We want the volume per atom of ScGa3O6 (Cm) to be 10.599 Å³, give or take 0.030 Å³. The setting we change is the biaxial strain in the (001) plane. Each run is a GFN1-xTB calculation in tblite 0.8.0. Only a fixed set of settings can be run: -3.6, -2.4, -1.2 and 0 %.

First run: at 0 %, we get 10.763 Å³.

With the value too high, we look to what we know: stretching a crystal usually gives it more volume. This points to -1.2 %, which gives 10.584 Å³.

That is within the tolerance, so the search stops here.

Between the runs, interpolation gives about -1.10 % for exactly 10.599 Å³.